Among 10 crystals that contain gallium, I looked for one with a transverse speed of sound of 2.92 km/s, give or take 0.06 km/s. Each candidate was calculated separately with SevenNet-l3i5+D3(BJ) in SevenNet 0.13.0.

The table below lists the mean nearest-neighbour distance of each candidate, as known from earlier calculations.

| candidate | mean nearest-neighbour distance (Å) |
|---|---|
| ZnGaTlO4 (R3m) | 2.017 |
| AlGaBi2O6 (R3) | 2.006 |
| Sc2AlGaSe6 (Cm) | 2.527 |
| GaIn5As6 (Cm) | 2.586 |
| AlGaIn2O6 (P-6m2) | 1.972 |
| AlGa2InO6 (P-3m1) | 1.970 |
| AgGaS2 (I-42d) | 2.351 |
| LiGaSe2 (I-42d) | 2.439 |
| GaIn3N4 (P-43m) | 2.053 |
| AlGa2InSbAs3 (Cm) | 2.513 |

Looking at earlier results for crystals that contain gallium, those with a larger mean nearest-neighbour distance tend to have a lower transverse speed of sound. I used that to pick candidates.

1. The first candidate is AlGa2InSbAs3, and its transverse speed of sound comes out at 2.18 km/s.
2. Since the result is below the target, I picked a crystal with a smaller mean nearest-neighbour distance, AgGaS2 with 2.351 Å, and got 1.73 km/s.
3. AgGaS2 went in the opposite direction to what the mean nearest-neighbour distance suggested, so the mean nearest-neighbour distance is only a rough guide. Since the result is below the target, I picked a crystal with a smaller mean nearest-neighbour distance, AlGaIn2O6 with 1.972 Å, and got 3.55 km/s.
4. The linear estimate from the last two results is a mean nearest-neighbour distance of about 2.103 Å. GaIn3N4 comes closest among those left, with 2.053 Å, and gives 2.89 km/s.

So the answer is GaIn3N4, with 2.89 km/s (2.92 km/s wanted), found after four runs.